# Screening crystals with the spinel structure that contain oxygen for a target density

Among 8 crystals with the spinel structure that contain oxygen, I'm looking for one whose density comes to 5.885 g/cm³, within 0.060 g/cm³. Method: SevenNet-l3i5 in SevenNet, one candidate per run.

For reference, the mean atomic mass of each candidate, known beforehand:

| candidate | mean atomic mass (u) |
|---|---|
| MgGa2O4 | 32.5 |
| MgAl2O4 | 20.3 |
| Zn2GeO4 | 38.2 |
| GeFe2O4 | 35.5 |
| Mg2SnO4 | 33.0 |
| MgIn2O4 | 45.4 |
| Ga2CuO4 | 38.1 |
| Mn2SiO4 | 28.9 |

For crystals with the spinel structure that contain oxygen, previous results show the density is mostly higher where the mean atomic mass is higher. We use this to pick the next candidate. The first run is for GeFe2O4: 5.311 g/cm³. The result is below the target, so the next candidate should have a higher mean atomic mass. Zn2GeO4 has 38.2 u and comes out at 5.875 g/cm³. This crystal fits the target of 5.885 g/cm³. The search ends here.